# Status of the search among crystals of space group P-3m1 for a wanted volume per atom

This search covers 14 crystals of space group P-3m1. The target is a volume per atom of 51.04 Å³, with a tolerance of 0.90 Å³, and I calculate the candidates singly with MACE-MPA-0 in MACE. The following table lists the known mean atomic mass for each candidate.

```
candidate,mean atomic mass (u)
Cs2GaAgCl6,66
Ta2Co3Si4,72
Li2AlRhO4,26
Si2Sn,58
Nb8Al2C3N3,55
CoNi3Cu2Sn6,90
Hf2TiO6,56
Cd3SO2,67
Rh3Si2,73
ScAu2BiO4,89
LaAl2Ge2,68
CsInI2,125
ZnAg2SnO4,58
Ti2NbCN2,38
```

Earlier results for crystals of space group P-3m1 indicate that the volume per atom tends to be larger when the mean atomic mass is higher, so I chose candidates with this in mind.

Starting with Nb8Al2C3N3, I get 12.87 Å³ for the volume per atom.

Since the result is too low, I moved to CoNi3Cu2Sn6, whose mean atomic mass is higher at 90 u. The result is 18.02 Å³.

The value is too low. So the next pick is CsInI2, whose mean atomic mass is higher, at 125 u. It gives 51.63 Å³.

This crystal is the one that matches the target of 51.04 Å³, so the search is complete.